### Determination of the biaxial strain in the (0001) plane at which In4Se3S (P3m1) attains a prescribed volume per atom

Calculations with PBE+D3(BJ), performed with VASP, are used to establish at which biaxial strain in the (0001) plane the volume per atom of In4Se3S (P3m1) comes to 28.1 Å³ within 0.1 Å³. The settings open to calculation are restricted to -2, -1, 0, +1 and +2 %.

At +2 %, the first run yields 29.2 Å³. Because the current result is too high and stretching a crystal usually gives it more volume, the search proceeds to 0 %. The value found there is 28.5 Å³. A straight line through the last two runs reaches the target at about −1.1 %. The nearest available setting is −1 %, which gives 28.2 Å³. With this result the target of 28.1 Å³ is reached within the tolerance, and the search is ended.